## Finding a target ionisation energy within films that contain magnesium

Here I try to find, out of 8 films that contain magnesium, one whose ionisation energy is 5.528 eV within 0.090 eV. Each candidate is calculated separately with PBEsol+D3(BJ) in GPAW. The geometries used here had been relaxed with PBEsol in advance.

The band gap of each candidate is known from earlier calculations and is listed below.

```
candidate         crystal structure    film  band gap (eV)
MgS(110)                  rock salt  20.1 Å          1.769
MgZn2SeS2(11-20)               P3m1   7.8 Å          2.487
MgSiAs2(11-20)                 P3m1  10.1 Å          0.417
MgCdTeS(11-20)                 P3m1   4.3 Å          2.796
LiMgN(101)                 P4_2/mmc  11.5 Å          1.280
Mg4AlSb(11-20)                 R-3m   4.7 Å          0.401
MgZn3O4(11-20)                 P3m1   4.9 Å          1.889
CaMg2Bi2(0001)                P-3m1  22.8 Å          0.659
```

For films that contain magnesium, a larger band gap has mostly gone with a higher ionisation energy in earlier results, and this guided my choice.

1. The first candidate is CaMg2Bi2(0001), with an ionisation energy of 3.763 eV.
2. Since the value is below the target, I choose MgZn3O4(11-20), whose band gap is larger at 1.889 eV. Its result is 5.912 eV.
3. Drawing a straight line through the last two results, I expect the target at a band gap of about 1.669 eV. MgS(110), with 1.769 eV, is nearest and gives 5.062 eV.

The search ends here with no match. Judging by what I have computed and by the rule I followed, the band gap should lie between 1.769 eV and 1.889 eV. Among the candidates I have not yet tried, none lies there. Of all the crystals I did compute, MgZn3O4(11-20) came closest, with 5.912 eV.